This search fixes the thickness of a film with (11-20) faces for which SnPbSe2 (R-3m) reaches an ionisation energy of 4.497 eV, give or take 0.009 eV. Calculations: PBE, the unnamed code. The only settings we can calculate are 4.3, 8.7, 13 and 17.3 Å.

Starting point 13 Å. Result: 4.555 eV. That is too high, and one run does not show which way to go. A second run at 17.3 Å gives 4.498 eV. The value is close enough to 4.497 eV, so the search closes after two runs.